In this exercise we look among 10 crystals of space group P4mm that contain oxygen for one with a density of 7.88 g/cm³, within 0.10 g/cm³. The density is calculated for one candidate at a time with PBEsol in VASP 6.6.1.

Below you find the mean atomic mass of each candidate, taken as known before the search starts.

```
candidate     mean atomic mass (u)
Sr2ZrTiO6                       41
EuSnCl2O2                       62
ZrNbPb2O6                       69
SrTaNO2                         63
Sr2ZrSnO6                       48
CuPb2H4Cl2O4                    47
K3TaNb2O9                       42
TaNb2PO10                       40
TaBi2SbO10                      63
BaSnCl2O2                       60
```

Among crystals of space group P4mm that contain oxygen, earlier results show that the density is mostly higher when the mean atomic mass is higher, which gives us a sensible order in which to test the candidates.

The calculation for CuPb2H4Cl2O4, our first candidate, yields 5.53 g/cm³. Because the value is below the target, we look for a higher mean atomic mass and take SrTaNO2 (63 u). Its result is 7.86 g/cm³. That makes this crystal the one sought, and no further candidates need to be checked.